### A target effective hole mass among crystals that contain oxygen

Which of 12 crystals that contain oxygen has an effective hole mass of 0.7 mₑ? A deviation of up to 0.1 mₑ is accepted. The effective hole mass is computed with PBEsol+D3 in SIESTA, for one crystal after another. Structure relaxation was done in a separate step with r2SCAN. Earlier calculations give the band gap for every candidate. They are listed below.

```
candidate   structure  band gap (eV)
MgCd3O4          Amm2            0.3
Ba3AsPO8          R3m            4.3
SiCO4          I4_1md            4.8
Si3GeO8            C2            4.9
SrPbO3         P6_3mc            1.3
RbSn2N3O12        R-3            2.5
MgZnCd2O4        Amm2            0.6
SnSiO4             P2            2.1
Al2SiO5           P-1            5.6
K2CaC2O6         R-3m            4.4
MgZn2CdO4          Pm            0.9
AlInO3            R3c            2.4
```

Earlier results for crystals that contain oxygen show that those with a larger band gap mostly have a larger effective hole mass. This guides the choice of candidates.

1. Ba3AsPO8 is calculated first. It gives 2.5 mₑ.
2. The value is too high. SrPbO3 is calculated next, because its band gap of 1.3 eV is smaller. The result is 2.3 mₑ.
3. Since the value is too high, the next crystal needs a smaller band gap. MgCd3O4 has a band gap of 0.3 eV. Its calculated value is 0.2 mₑ.
4. From the two latest results, a linear estimate puts the target at a band gap of 0.5 eV. The next candidate is MgZnCd2O4, whose band gap is 0.6 eV. The calculation gives 0.4 mₑ.
5. The value is too low. MgZn2CdO4 is calculated next, because its band gap of 0.9 eV is larger. The result is 0.5 mₑ.

The search is complete, and it did not find the wanted crystal. Its band gap should fall between 0.9 eV and 1.3 eV, given the results and the rule used to choose candidates. No remaining candidate falls there. The closest result, 0.5 mₑ, belongs to MgZn2CdO4. This took five runs in all.